The question is at which strain along [11-20] under uniaxial stress the mean nearest-neighbour distance of SiGe (wurtzite) reaches 2.3903 Å, within 0.0010 Å. It is answered by Tersoff calculations in LAMMPS 22 Jul 2025. Only the settings -2.4, -1.2, 0, +1.2 and +2.4 % can be used for the runs.

The search is started at 0 %, where 2.3996 Å results. It is known that stretching a crystal usually moves its atoms apart. With the current value too high, the search was therefore moved to -1.2 %, which gave 2.3905 Å. With 2.3905 Å at -1.2 %, the target is reached. The search took two runs.